The aim is the biaxial strain in the (001) plane at which HfTi2CrN4 (Pmmm) has a maximum atomic spin moment of 2.077 μB, to within 0.010 μB. Calculations use rVV10 in VASP 6.6.1. The structures used here had earlier been relaxed with PBEsol. Runs are restricted to -2, -1, 0, +1 and +2 %, and the search is confined to these settings.

First, 0 %: the run gives 1.972 μB.

That lies below the target. To find the direction, a second run is made at +2 %, and it gives 2.081 μB.

Since the result is within the tolerance, the search ends.